Search over biaxial strain in the (11-20) plane for a target mean nearest-neighbour distance in WMoN2 (P-3m1)

The biaxial strain in the (11-20) plane is sought at which WMoN2 (P-3m1) has a mean nearest-neighbour distance of 2.182 Å (tolerance 0.001 Å). Runs are done with PET-OMAD-S in UPET. The search is confined to 0, +1, +2 and +3 %, since runs are possible at these settings only.

Run 1 at 0 %: 2.157 Å. The result so far is too low, and stretching a crystal usually moves its atoms apart. On that basis the search continues with +1 %, which returns 2.165 Å.

A straight line through the last two runs reaches the target at about +3.1 %. The nearest available setting, +3 %, gives 2.182 Å. This is within tolerance of the target, and the search ends.

All runs from this section are given below in order of execution.

| strain (%) | mean nearest-neighbour distance (Å) |
|---|---|
| 0 | 2.157 |
| 1 | 2.165 |
| 3 | 2.182 |